# Biaxial strain in the (0001) plane required for a given density in NbGeC2 (P3m1)

Calculations (r2SCAN, VASP 6.6.1) are used to find at which biaxial strain in the (0001) plane the density of NbGeC2 (P3m1) equals 6.150 g/cm³, to within 0.020 g/cm³. Only the settings -2, -1, 0, +1 and +2 % are available for calculation.

The first run is made at 0 %. Result: 5.984 g/cm³. The value so far is too low. Since stretching a crystal usually lowers its density, the next setting was taken on the side this indicates: -2 %, which gave 6.159 g/cm³. The result lies within the tolerance of the target, so the search was ended after two runs.